**Which share of Te replaced by S gives LaTe (rock salt) the wanted lattice parameter a**

At which share of Te replaced by S does the lattice parameter a of LaTe (rock salt) reach 4.441 Å, within 0.020 Å? This is answered with r2SCAN calculations in VASP 6.6.1. The accessible settings are limited to 0, 33.3, 66.7 and 100 %, and no intermediate values can be run.

At 66.7 %, the first run gives 4.335 Å.

Since the value is too low and a single run gives no direction, a second run follows at 100 %, giving 4.158 Å.

Next, a linear estimate through the last two runs gives about 47 %, so the run is made at 33.3 %, the nearest available. It gives 4.445 Å.

This meets the target of 4.441 Å within the tolerance, and no further runs are needed after three runs.